This problem asks for the strain along [110] under uniaxial stress that brings the transverse strain of BaO2 (I4/mmm) to 0.373 %, within 0.040 %. Each run is a PBEsol calculation in VASP. The settings for which runs can be made are limited to -1.5, -0.75, +0.75 and +1.5 %. Values between or beyond these cannot be calculated.

Starting at -0.75 %, the calculation gives 0.175 %. The result so far is too low, and since a crystal that is stretched in one direction usually shrinks across it, the setting -1.5 % is the appropriate next step. It gives 0.371 %. This lies within the tolerance of the target value, and no further runs are needed.